The question was which of 12 films that contain strontium comes to a surface energy of 0.678 J/m², within 0.030 J/m². I calculated the surface energy one candidate at a time with PBEsol in Quantum ESPRESSO.

For each candidate, the mean nearest-neighbour distance is known from earlier calculations. Here they are:

\begin{tabular}{lrrr}
\hline
candidate & crystal structure & film & mean nearest-neighbour distance (Å) \\
\hline
SrVN2(010) & P2\_1/c & 7.3 Å & 1.9454 \\
SrCuSb(11-20) & P6\_3/mmc & 4.5 Å & 2.6653 \\
SrCaF4(11-20) & R-3m & 7.9 Å & 2.3131 \\
Sr2ZnWO6(010) & P2\_1/c & 11.2 Å & 1.9933 \\
SrO(110) & rock salt & 5.4 Å & 2.4774 \\
SrFePdGe2(100) & I-4m2 & 4.2 Å & 2.5360 \\
SrBrF(100) & P4/nmm & 10.5 Å & 2.6490 \\
Sr2PdO3(010) & Immm & 4.0 Å & 2.1275 \\
Ba2Sr2P2O(100) & I4/mmm & 9.6 Å & 2.7502 \\
SrClF(11-20) & P6\_3/mmc & 6.2 Å & 2.5106 \\
BaSrZr2O6(100) & I-42m & 11.6 Å & 2.1371 \\
SrHfB2C2(11-20) & P-3m1 & 8.9 Å & 1.9635 \\
\hline
\end{tabular}

Since earlier results for films that contain strontium show that a larger mean nearest-neighbour distance mostly comes with a lower surface energy, I let this guide the choice.

The first candidate was SrO(110), with a surface energy of 1.414 J/m². Being too high, the result pointed to a crystal with a larger mean nearest-neighbour distance. That was Ba2Sr2P2O(100), at 2.7502 Å, with a result of 0.662 J/m². This time the result was 0.662 J/m² for Ba2Sr2P2O(100), close enough to 0.678 J/m², and two runs had been enough.